I looked for a maximum zone-centre phonon frequency without LO shift of 349.48 cm⁻¹, within 20.00 cm⁻¹, among 11 crystals of space group P4mm that contain antimony. Each candidate was calculated in turn, using PET-OMAD-S in UPET.

The table lists the mean nearest-neighbour distance of every candidate. These values come from earlier calculations.

```
candidate   mean nearest-neighbour distance (Å)
BaZrAg2Sb4                               2.9677
SrHfSb2S2                                2.7384
BaTiAg2Sb4                               2.9327
BaScAg2Sb4                               2.9775
TaMo2SbN2                                2.2265
SrHfSb2Se2                               2.8564
Cu4SbAs                                  2.5042
Zn2PbSbP                                 2.6660
CoSbS3                                   2.2630
CoSbO3                                   1.9296
Li2PbBiSb                                2.9082
```

Among crystals of space group P4mm that contain antimony, a larger mean nearest-neighbour distance mostly goes with a lower maximum zone-centre phonon frequency without LO shift. That guides the choice here.

The first candidate was SrHfSb2S2. Its maximum zone-centre phonon frequency without LO shift came out at 283.53 cm⁻¹. Too low. Next was Zn2PbSbP, with a smaller mean nearest-neighbour distance of 2.6660 Å. The result was 223.44 cm⁻¹. The result for Zn2PbSbP moved away from the target, against the rule of thumb. So mean nearest-neighbour distance isn't all that counts. I carried on with the search. To bring the value up, we select Cu4SbAs, whose mean nearest-neighbour distance of 2.5042 Å is smaller, and obtain 221.24 cm⁻¹. Cu4SbAs went the wrong way, despite the rule of thumb. Mean nearest-neighbour distance clearly isn't the whole story. The search continued. We are below the target, so we go to TaMo2SbN2, whose mean nearest-neighbour distance is smaller at 2.2265 Å. This gives 560.49 cm⁻¹. The result was above the target. So I went to a larger mean nearest-neighbour distance and chose CoSbS3 (2.2630 Å). That gave 368.48 cm⁻¹. This one fits, so I stopped here.